What biaxial strain in the (10-10) plane gives Si3N4 (P6_3/m) a strain normal to the plane of -0.76 %, within 0.10 %? PBE calculations in SIESTA 5.4.2 provide the answer. Calculations are available only at -2, -1, +1 and +2 %.

A first run at -2 % yields 1.39 %.

The value so far is too high. Since a crystal that is stretched in a plane usually gets thinner across it, the next setting is +1 %, which gives -0.69 %. This meets the target of -0.76 % within the tolerance after two runs.